This search concerns RuAs2 (Pnnm). We want the biaxial strain in the (001) plane at which its effective electron mass is 0.77 mₑ, within 0.01 mₑ. All runs use PBE in the unnamed plane-wave code. Pick the setting from this list: 0, +1, +2 and +3 %. Other values cannot be run.

At 0 %, the first run gives 0.80 mₑ.

The first run used the setting at one end of the range, and its value is too high. Only settings on one side are left. The next run uses +1 %. It gives 0.77 mₑ. This lies within the tolerance. The search took two runs.